# Which share of Sb replaced by Bi gives Sb2Te2Se (R-3m) the wanted band gap

At which share of Sb replaced by Bi does the band gap of Sb2Te2Se (R-3m) come to 0.27 eV, within 0.02 eV? This was answered with r2SCAN+D3(BJ) calculations in VASP. Runs were possible only at 0, 25, 50, 75 and 100 %.

The first run, at 100 %, gave 0.54 eV. Since the opening run sat at the edge of the available settings and came out too high, only one direction was left to search. 50 % followed and returned 0.32 eV. Since the last step had not gone far enough, the search continued to 25 %, which gave 0.26 eV. The search stopped at 25 %, where the result of 0.26 eV met the target.